The study searches 13 crystals that contain aluminium for one with a maximum zone-centre phonon frequency without LO shift of 325 cm⁻¹, within 20 cm⁻¹. We compute the maximum zone-centre phonon frequency without LO shift for one candidate after another, using MACE-MPA-0 in MACE 0.3.16. The following table collects the mean nearest-neighbour distance of the candidates, taken from earlier calculations.

```
candidate  structure  mean nearest-neighbour distance (Å)
HfTaAlC        P-6m2                               2.3903
AlGa2As3        P3m1                               2.4788
MgTi6AlC2     P4/mmm                               2.2632
SrNbAl2O6     P4/mmm                               1.9889
AlGaIn3P5         Cm                               2.4520
Al2S3           R-3c                               2.3906
AlInBi2         R-3m                               3.0158
Al5Ni         P4/mmm                               2.6601
AlCo       CsCl type                               2.4684
AlGaW6          Pm-3                               2.5600
AlBiO3           R32                               2.0366
AlIn5PN5        P3m1                               2.1461
AlAgSeS          R3m                               2.3422
```

Earlier work on crystals that contain aluminium shows the maximum zone-centre phonon frequency without LO shift mostly falling as the mean nearest-neighbour distance rises, so candidates with a larger mean nearest-neighbour distance are expected to have a lower maximum zone-centre phonon frequency without LO shift.

1. Our first calculation, on SrNbAl2O6, returns 832 cm⁻¹.
2. Too high. The next candidate, Al5Ni, has a larger mean nearest-neighbour distance (2.6601 Å) and yields 280 cm⁻¹.
3. A linear estimate from the last two results suggests a mean nearest-neighbour distance of about 2.6054 Å. Among those left, AlGaW6 is closest with 2.5600 Å. Its result is 344 cm⁻¹.

That matches the target of 325 cm⁻¹, and the search stops after three runs.